For Ti2NbWO8 (P2/m), the mean nearest-neighbour distance depends on the biaxial strain in the (010) plane. Runs with PBEsol in Quantum ESPRESSO 7.5 find the biaxial strain in the (010) plane that gives 1.9772 Å, within 0.0020 Å. Calculations can be done at -2, -1, 0, +1 and +2 % and at no other setting.

Run 1 is at 0 %. It gives 1.9659 Å. The value so far is too low. Since stretching a crystal usually moves its atoms apart, the next setting is +2 %. It gives 1.9885 Å. A linear estimate from the last two runs gives about +1.0 %. The run is made at +1 %, the nearest setting. Result: 1.9782 Å. This matches 1.9772 Å within the tolerance. The search stops after three runs.